# Matching a desired minimum direct gap within crystals of three elements

Which of 11 crystals of three elements has a minimum direct gap of 4.98 eV, within 0.10 eV? Candidates are calculated one at a time with PBEsol+D3(BJ) in VASP 6.6.1. The geometries used here come from an earlier relaxation with PBEsol.

The mean atomic mass is available for all candidates and appears in the following table.

```
candidate         mean atomic mass (u)
LiGaS2 (P2_1)                    35.20
Cs2SiSe3 (C2/m)                  88.47
Si5GeN8 (R-3m)                   23.22
Si2GeN4 (P2_1/m)                 26.40
Si5PbN8 (R-3m)                   32.83
Si3Ge3N8 (C2)                    29.59
AlBN2 (P3m1)                     16.45
Zn2TeS (P3m1)                    72.60
Cu4PbP10 (R3m)                   51.41
In3AsP2 (Cc)                     80.22
MgGeN2 (Pna2_1)                  31.24
```

The choice of candidates is guided by earlier results for crystals of three elements. In these, the minimum direct gap is mostly smaller when the mean atomic mass is higher.

For Cu4PbP10, the first candidate, the minimum direct gap is 0.86 eV. The result is below the target. A lower mean atomic mass is chosen next: Si5GeN8, with 23.22 u, which gives 2.40 eV. The value lies below the target. The next choice is AlBN2, with a lower mean atomic mass of 16.45 u. It gives 5.02 eV. The crystal therefore meets the target. No further candidates were examined.